The question addressed here is at which biaxial strain in the (001) plane the band gap of ZrO2 (P4_2/nmc) equals 5.542 eV to within 0.030 eV. Calculations with G0W0@PBE in VASP are used to answer it. Geometries were taken from a prior relaxation with PBEsol. The available runs are restricted to the settings 0, +1, +2 and +3 %.

The initial run is made at +2 % and gives 5.084 eV.

The value is too low, but one run alone does not indicate the direction of change, so a second run follows at +3 %, giving 4.861 eV.

From the last two runs, a linear estimate puts the target at approximately -0.1 %. The next run is therefore at 0 %, the nearest setting available, and gives 5.540 eV.

The value is within the tolerance of the target, so the search stops here, after three runs in total.